# Target density of states near the Fermi level in crystals of space group Pmmm

Among 10 crystals of space group Pmmm, one with a density of states near the Fermi level of 1.255 states/eV per atom, within 0.040 states/eV per atom, is sought. The density of states near the Fermi level is obtained with WC in SIESTA 5.4.2, one candidate per run. The calculations use geometries relaxed earlier with PBE.

The following table gives the known mean atomic mass of each candidate.

```
candidate,mean atomic mass (u)
Ti2NbRu4Mo,86.11
CuPt3,162.20
Ti3VSi4,38.36
Co2PdPt,104.84
MnNi3,57.75
FeCoNiRe,89.92
Fe2NiPt,91.37
MnRu3,89.54
LiLaMgP2,46.42
LiLaSnP2,65.30
```

Among crystals of space group Pmmm, a higher mean atomic mass has mostly gone with a higher density of states near the Fermi level in earlier results. The choice of candidates follows this trend.

The first calculation, for Ti3VSi4, yields a density of states near the Fermi level of 0.643 states/eV per atom.

The value falls short of the target, so the search moves to a higher mean atomic mass. MnRu3, at 89.54 u, gives 1.108 states/eV per atom.

Fitting a straight line to the last two points gives a target mean atomic mass near 105.72 u. Co2PdPt, with 104.84 u, is the nearest candidate left and gives 1.263 states/eV per atom.

This is within the tolerance. The search ends after three runs with this crystal.